## Finding the strain along [1-100] under uniaxial stress for a set minimum direct gap in Li2TaNbO6 (R-3)

Here, PBE calculations in VASP 6.6.1 locate the strain along [1-100] under uniaxial stress that gives Li2TaNbO6 (R-3) a minimum direct gap of 2.90 eV to within 0.01 eV. Only the settings 0, +0.8, +1.6 and +2.4 % are available for this search.

The initial setting is 0 %, and the result is 2.95 eV. The first result, from a setting at the end of the range, lies above the target. The remaining settings all lie on one side, and the search picks +1.6 % from them. This run returns 2.90 eV. With this result inside the tolerance, the search concludes after two runs.